Dependence of the mean nearest-neighbour distance of ZnHgTeSe (R3m) on the biaxial strain in the (10-10) plane

For ZnHgTeSe (R3m), the biaxial strain in the (10-10) plane is varied until the calculated mean nearest-neighbour distance equals 2.526 Å within 0.002 Å. All runs use PET-MAD-S 1.6 in UPET. Calculations are available only at the settings -3, -2, -1 and 0 %.

The search begins at 0 %, where the result is 2.558 Å. It is established that stretching a crystal usually moves its atoms apart. Since the value so far is too high, the search moved to −1 %, where the calculation gave 2.547 Å. A linear estimate from the last two results places the target near −2.9 %. The closest setting that can be used is −3 %, and it yields 2.527 Å. That result is within the tolerance, and the search is complete after three runs.